For Ba2HfTiO6 (Pmm2), we vary the biaxial strain in the (001) plane until the density matches 7.39 g/cm³ within 0.02 g/cm³. All runs use PBEsol in VASP. The available settings are limited to -2.4, -1.2, 0, +1.2 and +2.4 %.

We start at 0 % and obtain 7.27 g/cm³. The current value is too low. Since stretching a crystal usually lowers its density, the next run uses -1.2 % and gives 7.38 g/cm³. This satisfies the tolerance, and the search concludes.